Among 10 films with (110) faces, the workflow searches for one with a density of states near the Fermi level of 0.488 states/eV per atom within 0.050 states/eV per atom. The density of states near the Fermi level is obtained from vdW-DF-cx calculations in SIESTA, one candidate at a time.

The following table gives the mean nearest-neighbour distance of the candidates, as obtained in earlier calculations.

| candidate | crystal structure | film | mean nearest-neighbour distance (Å) |
|---|---|---|---|
| MnFePt2(110) | – | 8 Å, Mn at the surface | 2.65 |
| V2MnCo(110) | P4/mmm | 4.0 Å | 2.31 |
| FeNiPt2(110) | – | 8 Å, Ni at the surface | 2.54 |
| NiPt(110) | P4/mmm | 17.1 Å | 2.59 |
| PtRu(110) | P4/mmm | 7.6 Å | 2.62 |
| YBi(110) | rock salt | 13.2 Å | 3.09 |
| GaBi(110) | zinc blende | 6.7 Å | 2.78 |
| Co3Ni(110) | P4/mmm | 6.9 Å | 2.39 |
| Al(110) | fcc | 11.4 Å | 2.83 |
| HfRu(110) | CsCl type | 13.6 Å | 2.73 |

In earlier results for films with (110) faces, the density of states near the Fermi level mostly falls as the mean nearest-neighbour distance rises, so that a larger mean nearest-neighbour distance goes with a lower density of states near the Fermi level. The candidates are chosen accordingly.

The first crystal to be calculated is Co3Ni(110), and the result is 1.260 states/eV per atom.

Since the value is too high, a candidate with a larger mean nearest-neighbour distance is chosen next. This is HfRu(110), whose mean nearest-neighbour distance is 2.73 Å, and its result is 0.533 states/eV per atom.

With this result inside the tolerance, the crystal is identified, and the workflow stops after two runs.